Search over biaxial strain in the (0001) plane for a set volume per atom of Ca3Ag3As2P (P-6)

Question: at which biaxial strain in the (0001) plane does the volume per atom of Ca3Ag3As2P (P-6) reach 20.74 Å³, within 0.06 Å³? Calculations with PBEsol in VASP are used to find out. We can set up runs at -2.4, -1.2, 0, +1.2 and +2.4 % and at no other setting.

First run at 0 %: 20.14 Å³. Stretching a crystal usually gives it more volume. With the value too low, that points to +2.4 % as the next setting. Result: 20.75 Å³. Close enough to 20.74 Å³. Stopped after two runs.